**Transverse speed of sound of crystals of space group Pmm2: search for a target value**

To find which of 10 crystals of space group Pmm2 has a transverse speed of sound of 2.32 km/s within 0.05 km/s, candidates are calculated singly with PBE in VASP 6.6.1. The table lists the volume per atom of each candidate from earlier calculations.

| candidate | volume per atom (Å³) |
|---|---|
| MgCdPCl | 27.2 |
| Al5GaAs5P | 23.1 |
| Al3InSbAs2P | 25.8 |
| VWC2 | 10.0 |
| CaCdPCl | 24.3 |
| CaTi2PbO6 | 13.6 |
| Cs2TaNbO6 | 18.6 |
| MgCdSeS | 26.3 |
| AlGaIn2As4 | 26.5 |
| SrCdPCl | 27.3 |

For crystals of space group Pmm2, earlier results link the volume per atom to the transverse speed of sound: where the volume per atom is larger, the transverse speed of sound is mostly lower. The choice of candidates follows this.

1. For CaTi2PbO6, the first candidate, the transverse speed of sound comes out as 2.73 km/s.
2. The result exceeds the target. Cs2TaNbO6, whose volume per atom is larger at 18.6 Å³, follows and gives 2.29 km/s.

This crystal meets the target of 2.32 km/s, so the search stops here.